Using PET-MAD-S 1.6 in UPET 0.3.1, we calculate the elastic constant C44 of 16 crystals of three elements one by one until one reaches 38.12 GPa within 7.00 GPa. The table lists the mean nearest-neighbour distance of each candidate as obtained in earlier calculations.

```
candidate	structure	mean nearest-neighbour distance (Å)
GaInN2	P-4m2	2.016
HfRu2N3	P-3m1	2.157
Rb5CuSe3	P-62m	2.979
InB3N4	P-43m	1.710
GaAlN2	R3m	1.904
GePbP2	I-42d	2.484
BaAsH	R3m	1.989
LaYSi	I4/mmm	3.080
LaAg3B2	P6/mmm	2.491
Ca2PbF6	P-3m1	2.366
Zn6Bi3As	R-3m	2.619
Cs2SnF6	Fm-3m	2.260
Ga5InP6	P3m1	2.370
B2PN	R3m	1.692
Sc6VTe2	P-62m	2.864
TaRuN	P4/nmm	2.122
```

Earlier results show that for crystals of three elements the mean nearest-neighbour distance and the elastic constant C44 mostly move in opposite directions: a larger mean nearest-neighbour distance, a lower elastic constant C44. The choice follows this rule.

We start with GaAlN2. Its elastic constant C44 comes out as 104.08 GPa.

The result is above the target, so the next candidate has a larger mean nearest-neighbour distance. Ga5InP6, at 2.370 Å, gives 39.99 GPa.

This is the crystal that was looked for, and the search ends.